Worked exercise: using PET-OMAD-S in UPET 0.3.1, determine the strain along [001] under uniaxial stress for which the transverse strain of Cd3Pd (Cu3Au type) equals 1.34 % to within 0.10 %. Only the settings -3, -1.5, +1.5 and +3 % can be computed. Intermediate values are not available.

The first run, at −1.5 %, gives 0.70 %.

It is known that a crystal that is stretched in one direction usually shrinks across it. With the present result too low, that points us towards −3 %, and the calculation there gives 1.35 %.

This meets the target of 1.34 % within the tolerance, and the search ends after two runs.

Interpolated between the runs, the setting for exactly 1.34 % comes out at about −2.98 %.